# Screening crystals of space group P-6m2 for a wanted value of the bulk modulus

The bulk modulus is to be calculated with PET-OMat-S in UPET 0.3.1, one crystal at a time, until one of 11 crystals of space group P-6m2 is found with a value of 322.54 GPa, within 10.00 GPa. The volume per atom of each candidate is known from earlier calculations and is listed in the table below.

| candidate | volume per atom (Å³) |
|---|---|
| ZrTa4N5 | 11.188 |
| Al6CoRh | 14.912 |
| MnAl9CdMo | 16.768 |
| Ni3Ge2 | 13.164 |
| Ta2Nb2VN5 | 10.587 |
| ZrCo6SiGe5 | 13.065 |
| Nb2CrN3 | 10.261 |
| TaVN2 | 9.836 |
| V5MoN6 | 8.884 |
| Y2MgS4 | 28.318 |
| Cu2SnSb | 19.484 |

Among crystals of space group P-6m2, a larger volume per atom has mostly gone together with a lower bulk modulus in earlier results. The search uses this as a guide.

ZrTa4N5 is calculated first, and its bulk modulus is 308.20 GPa. The value is too low. We move to a smaller volume per atom and take Ta2Nb2VN5 (10.587 Å³), which gives 323.93 GPa. This crystal is the one that was looked for, so the search ends here.